## Finding a crystal with a given effective hole mass among crystals that contain strontium

Which of 8 crystals that contain strontium comes to an effective hole mass of 0.99 mₑ, within 0.04 mₑ, is found by calculating the candidates one after another with r2SCAN in GPAW.

The starting point is the minimum direct gap of each candidate, which earlier calculations have already supplied:

| candidate | structure | minimum direct gap (eV) |
|---|---|---|
| SrHfAl2O6 | I-42m | 3.67 |
| SrSn6N8 | Imm2 | 2.06 |
| Sr2TiPbO6 | P4/mmm | 1.55 |
| SrMgSe2 | P4/mmm | 1.60 |
| SrAgSCl | P4/nmm | 1.65 |
| SrCa3Zn2P4 | Amm2 | 0.72 |
| Sr2ZrO4 | I4/mmm | 3.94 |
| SrCaSn2O6 | Fm-3m | 2.53 |

Earlier results for crystals that contain strontium show that those with a larger minimum direct gap mostly have a larger effective hole mass as well. This trend guides the choice among the candidates.

The first candidate is SrCa3Zn2P4, whose effective hole mass comes out at 0.44 mₑ.

Since the value falls short, the search moves to SrAgSCl, whose minimum direct gap of 1.65 eV is larger. It gives 0.98 mₑ.

The target of 0.99 mₑ has now been reached closely enough, and this crystal ends the search after two runs.